**Setting strain along [110] under uniaxial stress to reach a chosen band gap in Sr2TiO4 (I4/mmm)**

For Sr2TiO4 (I4/mmm), the question is which strain along [110] under uniaxial stress yields a band gap of 1.90 eV, within 0.01 eV. The answer is sought through PBEsol calculations performed with CP2K. Only the settings 0, +1.5, +3 and +4.5 % are accessible to the calculations.

A first calculation is made at 0 %, with the result 1.94 eV.

An extreme setting was used for the first run, and the resulting value exceeded the target. The remaining settings all lie on one side of it. Of these, +3 % came next and gave 1.86 eV.

A straight line through the last two runs reaches the target at about +1.5 %. The nearest available setting, +1.5 %, gives 1.90 eV.

With this result inside the tolerance, the search stops.